**Finding the biaxial strain in the (001) plane that gives AlCo (CsCl type) a target c-axis Drude plasma energy**

Problem: find the biaxial strain in the (001) plane for which the c-axis Drude plasma energy of AlCo (CsCl type) is 3.867 eV, within 0.030 eV. Method: calculations with PBEsol, carried out in the unnamed plane-wave code. Keep in mind that the crystal can be computed at -1.6, -0.8, +0.8 and +1.6 % only.

We start at -0.8 %. The result is 4.172 eV.

This is too high, and a single run does not show which way to go, so a second run is made at +0.8 %. It gives 3.938 eV.

A straight line through the last two runs reaches the target at about +1.29 %. The nearest available setting is +1.6 %, which gives 3.856 eV.

This is within the tolerance of the target, so the search ends here.